**Candidate search for a given minimum direct gap among crystals of space group Pa-3**

8 crystals of space group Pa-3 are candidates. Goal: minimum direct gap 1.02 eV within 0.05 eV. The minimum direct gap of each is computed in turn with LDA in GPAW. The formation energy of each candidate is known from earlier calculations:

| candidate | formation energy (eV/atom) |
|---|---|
| GeO2 | −1.8497 |
| InHO2 | −1.6924 |
| FeS2 | −0.9203 |
| RuS2 | −0.8568 |
| MgSe2 | −0.8616 |
| PtAs2 | −0.5522 |
| AlN | −1.2875 |
| ZnSe2 | −0.3370 |

For crystals of space group Pa-3, earlier results indicate that minimum direct gaps mostly fall as formation energies rise. Candidates are chosen accordingly.

First candidate: ZnSe2. Its minimum direct gap is 0.68 eV.

That is too low. Next comes a crystal with a lower formation energy: PtAs2, at −0.5522 eV/atom. It gives 1.05 eV.

This is the crystal that was sought. The search ends.